# Candidate crystals that contain indium for a prescribed minimum direct gap

Which of 10 crystals that contain indium has a minimum direct gap of 0.723 eV, within 0.040 eV? Calculations with rSCAN in GPAW are run for one candidate at a time.

The table below lists the volume per atom for each candidate. These values come from earlier calculations.

```
candidate,volume per atom (Å³)
AlInAs2 (P3m1),25.5
ScInN2 (P4/mmm),12.0
InTlTe2 (I4/mcm),34.0
InBN2 (R3m),10.5
AlIn2As3 (I-4m2),26.4
Al2GaInN4 (P3m1),11.9
InN (rock salt),12.6
InBSbP (P3m1),21.7
YInSi2O7 (C2),12.4
In2AsP (P-4m2),26.9
```

Earlier results for crystals that contain indium show that the volume per atom and the minimum direct gap mostly move in opposite directions. This trend guides the choice of candidates.

The first candidate is Al2GaInN4. Its minimum direct gap comes out as 1.716 eV.

The value exceeds the target, so the search moves to a larger volume per atom. The next candidate, InBSbP, has 21.7 Å³. It yields 0.715 eV.

With this result the sought crystal is found. The search is complete.